The task is to find, among 11 point defects in crystals that contain sulfur, a crystal whose change in volume per atom is 0.827 % within 0.100 %. We use MACE-MPA-0+D3(BJ) in MACE and calculate one candidate after the other. We start from the distance to the site's neighbours of each candidate, which earlier calculations provide. The values are collected below.

| candidate | crystal structure | defect | mean distance to neighbours (Å) |
|---|---|---|---|
| MgZn2Cd3S6 | P3m1 | Al-doped, cell of 36 atoms | 2.307 |
| Hf2TiSe3S3 | P3m1 | 16.7% As | 2.589 |
| WMoSeS3 | P3m1 | 3.7% P | 2.412 |
| Sb2S3 | Pnma | Ti-doped, cell of 40 atoms | 2.383 |
| InSbS | C2/m | Te-doped, cell of 36 atoms | 2.877 |
| Cd3SeS2 | Imm2 | Te-doped, cell of 30 atoms | 2.782 |
| Ga4Te3S | P3m1 | Bi-doped, cell of 32 atoms | 2.708 |
| BiSbTe2S | R3m | Br-doped, cell of 35 atoms | 3.131 |
| WSeS | P3m1 | P-doped, cell of 36 atoms | 2.403 |
| ZrHf3S8 | C2/m | 6.25% Br | 2.764 |
| MgCd3Se2S2 | P3m1 | Cu-doped, cell of 32 atoms | 2.420 |

Earlier results for point defects in crystals that contain sulfur show that those with a larger distance to the site's neighbours mostly have a larger change in volume per atom. We use this to guide the choice.

Our first run is for ZrHf3S8 with 6.25% Br, which gives 2.171 %.

Too high. Next is Cu-doped MgCd3Se2S2, whose distance to the site's neighbours is smaller, at 2.420 Å. Its result is −1.304 %.

A linear estimate gives a distance to the site's neighbours of about 2.631 Å for the target. The nearest remaining candidate is Hf2TiSe3S3 with 16.7% As (2.589 Å), which gives 0.389 %.

A straight line through the last two results puts the target at a distance to the site's neighbours of about 2.633 Å. Of the remaining candidates, Bi-doped Ga4Te3S (2.708 Å) comes nearest, and it gives 1.901 %.

This is where the search stops without a match. Going by the results so far and the rule we used to pick candidates, the crystal we want should have a distance to the site's neighbours between 2.589 Å and 2.708 Å. None of the untried candidates falls in that window. The closest we got was Hf2TiSe3S3 with 16.7% As, with 0.389 %.